**Searching crystals that contain rhenium for a target density of states near the Fermi level**

Goal: among 14 crystals that contain rhenium, one with a density of states near the Fermi level of 0.379 states/eV per atom, within 0.030 states/eV per atom. Candidates run one by one with PBE in CP2K. Structures were relaxed beforehand with PBEsol. Mean atomic mass is known for all candidates and listed here:

```
candidate           mean atomic mass (u)
ZnReS4 (P2/m)                         63
Sr2ReWO6 (Fm-3m)                      64
IrRe3 (I4/mmm)                       188
Re7W (Pmmm)                          186
ReMoO6 (P4/mmm)                       47
ReWO6 (P4/mmm)                        58
Y2Re4SiGeC2 (Amm2)                   105
TaReSi2Pb2 (C2/m)                    140
Fe3Pt2Re3 (Amm2)                     140
Ca2TiReO6 (Fm-3m)                     41
Re2W (Fmmm)                          185
CrReS6 (P4/m)                         54
NiRe3 (P6_3/mmc)                     154
HfVRe (Imma)                         139
```

Earlier results for crystals that contain rhenium show that those with a higher mean atomic mass mostly have a higher density of states near the Fermi level. This guides the choice. Start with ZnReS4. Its density of states near the Fermi level is 0.470 states/eV per atom. To bring the result down, Ca2TiReO6 was tried, having a lower mean atomic mass of 41 u. It gives 0.390 states/eV per atom. This crystal meets the target of 0.379 states/eV per atom within tolerance. Search ends.